## Finding the shear strain ε_xy that gives BaZrO3 (cubic perovskite) a target band gap

For BaZrO3 (cubic perovskite), we look for the shear strain ε_xy giving a band gap of 3.10 eV, accepting results within 0.01 eV. The calculations use PBE in the unnamed plane-wave code. Calculations can be carried out only at 0, +0.33, +0.67, +1, +1.33 and +1.67 %, so any answer is restricted to these settings.

The search begins with a run at +1.67 %. The result is 3.04 eV. With the first run at the limit of the range giving too low a value, the remaining settings all lie on one side of it. Of these, +1.33 % is taken next. The result is 3.07 eV. A straight line through the last two runs reaches the target at about +0.99 %. The nearest available setting is +1 %, which gives 3.10 eV. The result is close enough to 3.10 eV, and the search stops here after three runs.